### Finding the biaxial strain in the (111) plane that gives ScSe (rock salt) the wanted volume per atom

We look for the biaxial strain in the (111) plane that gives ScSe (rock salt) a volume per atom of 20.0 Å³, within 0.1 Å³, using WC calculations in SIESTA. You may choose from -4.5, -3, -1.5 and 0 %, and no other settings are possible.

At −3 %, the first run gives 19.5 Å³.

So far the result is too low, and it is known that stretching a crystal usually gives it more volume. The search therefore continues with −1.5 % and obtains 19.7 Å³.

From a linear estimate based on the last two runs, the target lies near +0.8 %. The closest setting we can use is 0 %, giving 20.0 Å³.

Since this is within the tolerance, no further runs are needed. In total the search took three runs.